Among 11 crystals that contain titanium, a crystal is sought whose density equals 13.675 g/cm³, within 0.300 g/cm³. Each candidate is calculated in turn with PBEsol in the unnamed code. The mean atomic mass is already known for every candidate and is listed below.

| candidate | mean atomic mass (u) |
|---|---|
| TiPt (Pmma) | 121 |
| TiCu (P4/nmm) | 56 |
| TiTaV2O8 (Cm) | 38 |
| TiCuRu2 (P4/mmm) | 78 |
| ZrTiTa2W2 (Pmma) | 145 |
| TiCr2S4 (C2/m) | 40 |
| TiAl2Ni (Pmc2_1) | 40 |
| BaSrZrTiO6 (P4_2/mmc) | 46 |
| Hf2TiTaSi4 (Pm) | 87 |
| TiCrCN (R3m) | 31 |
| Sr2TiTaNi2As4 (C222) | 82 |

Earlier results for crystals that contain titanium show that those with a higher mean atomic mass mostly have a higher density, and this guides the choice.

For the first candidate, Sr2TiTaNi2As4, the density comes out as 6.889 g/cm³.

A higher mean atomic mass is needed after this low result, and ZrTiTa2W2, at 145 u, is calculated next, giving 13.670 g/cm³.

In total two runs were needed to find the crystal that was looked for.